From a pool of 11 crystals of space group P-43m, one candidate at a time is calculated with MACE-MPA-0 in MACE, with the goal of finding a minimum optical phonon frequency of 60 cm⁻¹ to within 2 cm⁻¹.

Earlier calculations provide the bulk modulus for every candidate, as summarised in the following table.

\begin{tabular}{lr}
\hline
candidate & bulk modulus (GPa) \\
\hline
Al4Sb3P & 58.1 \\
KSrIn3P4 & 38.5 \\
NbAg3S4 & 22.2 \\
Ga4Sb3P & 53.4 \\
GdY3Ni4Sb4 & 96.5 \\
Na3CuCl4 & 22.7 \\
Al4SbAs3 & 70.3 \\
In4Sb3P & 44.2 \\
Si7Sn & 81.3 \\
Y2Mg3Bi4 & 41.2 \\
Zr3Ge4Sn & 53.7 \\
\hline
\end{tabular}

Among crystals of space group P-43m, previous calculations show that a higher bulk modulus generally accompanies a higher minimum optical phonon frequency. The selection is informed by this correlation.

The initial calculation, for Y2Mg3Bi4, returns a minimum optical phonon frequency of 29 cm⁻¹.

With the value too low, a higher bulk modulus is sought, and Al4SbAs3 (70.3 GPa) is selected. It returns 87 cm⁻¹.

A linear estimate from the last two results suggests that the target corresponds to a bulk modulus near 56.8 GPa. The nearest remaining candidate is Al4Sb3P, with 58.1 GPa, which yields 72 cm⁻¹.

Joining the two most recent results with a straight line indicates a bulk modulus of roughly 48.3 GPa. In4Sb3P, at 44.2 GPa, is the closest remaining choice and returns 44 cm⁻¹.

A straight line through the last two results places the target at a bulk modulus of about 52.1 GPa. Of the remaining candidates, Ga4Sb3P (53.4 GPa) comes closest and gives 60 cm⁻¹.

The result agrees with 60 cm⁻¹ within the tolerance, so this crystal is the one sought.